## Selecting among crystals that contain iodine by elastic constant C12

The task is to find, among 10 crystals that contain iodine, a crystal with an elastic constant C12 of 68.4 GPa. The tolerance is 2.0 GPa. The calculations use PET-OMat-S in UPET, one candidate at a time. The table below gives the formation energy for each candidate. These values come from earlier calculations.

```
candidate,structure,formation energy (eV/atom)
Co2IN,P3m1,0.3515
SrZrPI,R3m,-1.0718
MnNiPI,P3m1,-0.1148
Li2HgI4,P-42m,-0.9490
Ni2AsI,P-6m2,-0.0165
K4SrSe2I2,P4/mmm,-1.3194
Na3I2Br,P-6m2,-1.4428
Cs3As2I9,P-3m1,-0.9472
MnCdPI,P3m1,-0.0795
Na3CrI6,P-31c,-1.0239
```

Earlier results for crystals that contain iodine help here. In them, formation energy and elastic constant C12 mostly increase together. The choice of candidate follows from this.

1. SrZrPI is the first candidate. It gives an elastic constant C12 of 23.6 GPa.
2. This is below the target. A higher formation energy should help. Ni2AsI has a formation energy of -0.0165 eV/atom, and its result is 68.9 GPa.

This value is close enough to 68.4 GPa. The search is complete after two runs.